This section determines the pressure that gives Rb2KNb3O9 (P3m1) a lattice parameter c of 7.06 Å, within 0.01 Å, from HSE06 calculations in VASP 6.6.1. The available settings are limited to 0, 3, 6 and 12 GPa.

The first run, at 6 GPa, gives 6.94 Å. We know that pressure usually shortens the lattice parameters. As the present value is too low, the search continues with 0 GPa and obtains 7.06 Å. The result meets the target of 7.06 Å within the tolerance, so the search stops after two runs.